Finding the biaxial strain in the (001) plane that gives TiCo (CsCl type) the wanted density

At which biaxial strain in the (001) plane does TiCo (CsCl type) have a density of 6.855 g/cm³? We accept a deviation of 0.010 g/cm³. The calculations use PET-OMat-S in UPET. The available settings are -4.5, -3, -1.5 and 0 %. No other values can be used.

The first run is at 0 %. It gives 6.686 g/cm³. The value so far is too low. Since stretching a crystal usually lowers its density, we move to −1.5 %. It gives 6.778 g/cm³.

A straight line through the last two points crosses the target near −2.8 %. The closest setting we can run is −3 %. It gives 6.829 g/cm³. Right direction, too small a step. We continue to −4.5 %. The result is 6.890 g/cm³. The search ends without a match. The results for −4.5 % and −3 % enclose 6.855 g/cm³, but both miss the tolerance. We report −3 %, which gives 6.829 g/cm³. A straight line between the two points gives roughly −3.6 %.

The next table shows every run described above, in order.

| strain (%) | density (g/cm³) |
|---|---|
| 0 | 6.686 |
| −1.5 | 6.778 |
| −3 | 6.829 |
| −4.5 | 6.890 |